Finding the strain along [1-100] under uniaxial stress that gives Se (P3_221) a target band gap

This search asks at which strain along [1-100] under uniaxial stress the band gap of Se (P3_221) reaches 0.36 eV, within 0.01 eV. PBE+D3(BJ) calculations in GPAW answer it. For this question, the data set offers runs at -4.5, -3, -1.5 and 0 % and nowhere else.

The search begins at 0 %, which gives 0.45 eV.

A value that is too high at the outermost setting leaves only one direction open. The search therefore tries -3 % next and obtains 0.36 eV. This lies within the tolerance, so the search stops.